Among 14 films with (110) faces, which one has a surface energy of 3.04 J/m², within 0.08 J/m²? To answer this, we calculate the surface energy with PBEsol in GPAW, one candidate after another. For each candidate, the mean nearest-neighbour distance has already been calculated. We collect these values here.

| candidate | crystal structure | film | mean nearest-neighbour distance (Å) |
|---|---|---|---|
| TiGaNiRu(110) | P4mm | 6.5 Å | 2.492 |
| Mn2CdSi(110) | P4/mmm | 7.7 Å | 2.490 |
| FeCoPd(110) | I4mm | 3.9 Å | 2.356 |
| GeSnTeSe(110) | P4mm | 8.9 Å | 2.707 |
| SnPbTe2(110) | P4/mmm | 6.4 Å | 2.931 |
| ScNbGa2(110) | P4/mmm | 4.1 Å | 2.790 |
| CuI(110) | zinc blende | 4.2 Å | 2.505 |
| Sn(110) | I4_1/amd | 6.2 Å | 2.972 |
| Li2GaPd(110) | F-43m | 6.4 Å | 2.524 |
| InBi(110) | zinc blende | 9.5 Å | 2.894 |
| NaBi(110) | P4/mmm | 14.4 Å | 3.264 |
| CsYHgSe3(110) | Cmcm | 4.1 Å | 2.729 |
| SrB6(110) | Pm-3m | 11.8 Å | 1.873 |
| Cu(110) | fcc | 7.6 Å | 2.465 |

Among films with (110) faces, a larger mean nearest-neighbour distance mostly goes with a lower surface energy. We use this to guide the search. We begin with SnPbTe2(110). The result is 0.18 J/m². Too low. We move to a smaller mean nearest-neighbour distance and select SrB6(110), with 1.873 Å. There the value is 3.06 J/m². The search is complete after two runs. This is the crystal sought.